For Al2O3 (R-3c), the aim is a density of 4.08 g/cm³ within 0.01 g/cm³. The strain along [1-100] under uniaxial stress is varied, and each setting is calculated with HISS in the unnamed plane-wave code. The available settings for this search are -1.5, 0, +1.5 and +3 %, so the answer has to be taken from these alone.

The first run, at +1.5 %, gives 4.02 g/cm³. With the value too low, the choice of the next setting follows from the fact that stretching a crystal usually lowers its density. Accordingly, 0 % is tried next, and it yields 4.05 g/cm³. From a straight line through the latest two values, the target falls at roughly -1.5 %. Running the nearest setting, -1.5 %, gives 4.08 g/cm³. The search is therefore complete after three runs.

All runs discussed so far are summarized in the following table, listed in the sequence in which they were carried out.

| strain (%) | density (g/cm³) |
|---|---|
| 1.5 | 4.02 |
| 0 | 4.05 |
| -1.5 | 4.08 |